Which biaxial strain in the plane normal to [001] gives KZnF3 (cubic perovskite) a band gap of 3.66 eV, within 0.01 eV? Runs with PBEsol in the unnamed code are used to find it. Runs are available only at 0, +0.6, +1.2, +1.8, +2.4 and +3 %.

Run one is at 0 % and gives 3.71 eV.

The starting setting was the most extreme one available. Its value exceeded the target. Settings on the far side do not exist, so the search moved the other way. With +0.6 %, the value is 3.66 eV. The search finished after two runs. The last result is within the tolerance.